## Biaxial strain in the (0001) plane required for a chosen minimum direct gap in GeBi3SbTe7 (P3m1)

Using GPAW at the LDA level, we searched for the biaxial strain in the (0001) plane giving GeBi3SbTe7 (P3m1) a minimum direct gap of 0.252 eV, within 0.010 eV. The crystal structures had been relaxed beforehand with r2SCAN+rVV10. We can carry out calculations at -1.2, 0, +1.2 and +2.4 %, and at no other settings.

Starting at -1.2 %, we obtain 0.494 eV.

Starting from an extreme setting gave a value above the target. That leaves only the settings on one side, and 0 % comes next, at 0.413 eV.

Linearly, the target should lie near +2.4 %. The closest setting available is +2.4 %, and it gives 0.251 eV.

That falls within the tolerance, which ends the search after three runs.